# Setting the density of states near the Fermi level of AlIr (CsCl type) with the thickness of a film with (110) faces: a worked example

The target is a density of states near the Fermi level of 0.41 states/eV per atom for AlIr (CsCl type). A deviation of up to 0.01 states/eV per atom is acceptable. We change the thickness of a film with (110) faces and calculate with PBEsol in Quantum ESPRESSO 7.5. Keep in mind that only a few settings are available. They are 6.3, 8.5, 10.6 and 12.7 Å.

First we try 6.3 Å. We obtain 0.53 states/eV per atom.

The first run sat at one end of the range of settings, and its result came out too high. That leaves settings on one side only. The next run, at 8.5 Å, gives 0.41 states/eV per atom.

This value lies within the tolerance. The search ends after two runs.